The task is to identify which of 15 crystals of space group R-3m that contain nitrogen has a bulk modulus of 188.3 GPa, within 8.0 GPa. The bulk modulus is calculated with PET-OMat-S in UPET, one candidate at a time.

Values of the volume per atom from earlier calculations are listed below for all candidates.

\begin{tabular}{lr}
\hline
candidate & volume per atom (Å³) \\
\hline
RuMoN2 & 9.83 \\
Si5GeN8 & 8.72 \\
VGeN2 & 10.31 \\
Zr3V2CN4 & 10.91 \\
Zr5SiN8 & 12.86 \\
Ca3LiMgB3N6 & 12.25 \\
Sc7AlN8 & 11.15 \\
KN3 & 21.29 \\
TaWN & 12.83 \\
LaScAl2N4 & 11.41 \\
ZrMoN2 & 11.02 \\
Nb3V2CN4 & 10.22 \\
Si5SnN8 & 9.27 \\
Hf3Mo2N5 & 11.08 \\
Sc2Ga2InN5 & 11.15 \\
\hline
\end{tabular}

Since earlier results for crystals of space group R-3m that contain nitrogen show a lower bulk modulus mostly where the volume per atom is larger, the candidates are chosen with this in view.

The first calculation, for KN3, gives 16.4 GPa. As the result falls short of the target, the next candidate should have a smaller volume per atom. TaWN, at 12.83 Å³, is chosen and yields 272.3 GPa. This is too high, so a crystal with a larger volume per atom is taken next. The choice is Zr5SiN8, with a volume per atom of 12.86 Å³, and it gives 193.5 GPa. This result matches the target within the tolerance, so the crystal is the one being looked for. The search required three runs.